Target for this series: a volume per atom of 13.027 Å³ for CrF2 (P2_1/c), within 0.007 Å³, by adjusting the strain along [100] under uniaxial stress. Calculations are done with r2SCAN in VASP 6.6.1. It should be recorded that runs were possible at 0, +0.75, +1.5 and +2.25 % and at no other settings.

A first calculation was made at 0 %. It gave 12.956 Å³. Given that stretching a crystal usually gives it more volume, a value that is too low indicates on which side the next setting should lie. Accordingly, +1.5 % was chosen and gave 13.005 Å³. A linear estimate from the last two results places the target near +2.17 %. The run at +2.25 %, the closest setting available, gave 13.039 Å³. No available setting gives a result within the tolerance. The two settings on either side of the target of 13.027 Å³ are +1.5 % and +2.25 %, and the closer of them is +2.25 %, which gave 13.039 Å³. Linear interpolation between their results indicates a setting of about +1.99 %.

The following table lists the runs in the order of their execution.

```
strain (%)  volume per atom (Å³)
0                         12.956
1.5                       13.005
2.25                      13.039
```